The pressure at which AlAgTe2 (I-42d) attains a minimum direct gap of 2.10 eV, within 0.02 eV, is sought through calculations with LMBJ in VASP. Structural relaxation preceded the calculations and was done with HSE06. The runs are restricted to 0, 1.5, 3 and 4.5 GPa.

A first calculation at 0 GPa yields 1.99 eV.

The next run uses 1.5 GPa and gives 2.11 eV. It lies on the only remaining side, because the first run, at an extreme setting, was too low.

The result matches the target of 2.10 eV within the tolerance, so the search ends after two runs.

Interpolation between the runs places the exact value of 2.10 eV at about 1.38 GPa.